For W3O8 (Cmmm), what biaxial strain in the (001) plane gives a mean nearest-neighbour distance of 1.958 Å within 0.001 Å? Calculations with CHGNet 0.3.0, done in the chgnet package, will tell us. Only a fixed set of settings is available for the runs, namely -1.5, -0.75, 0, +0.75 and +1.5 %.

At 0 %, the starting point, the calculation yields 1.963 Å. The result so far is too high. Since stretching a crystal usually moves its atoms apart, the next setting should lie on the side that corrects this, so we ran -0.75 %, which gave 1.958 Å. The value is within the tolerance, which completes the search after two runs.